For Nb3AsP2 (C2), a mean nearest-neighbour distance of 2.530 Å is wanted, within 0.002 Å. The biaxial strain in the (001) plane that gives it is found from PBEsol calculations in VASP 6.6.1. Calculations can be carried out at -1.6, -0.8, 0, +0.8 and +1.6 %, and at no other settings.

The search is started at +1.6 %. The result is 2.533 Å. The present value is too high. The side to search is set by a known relation: stretching a crystal usually moves its atoms apart. Accordingly 0 % is used. It yields 2.523 Å. The last two runs are joined by a straight line. It meets the target at about +1.12 %. At +0.8 %, the nearest setting, 2.529 Å is found. This lies within the tolerance of the target. The search is finished after three runs.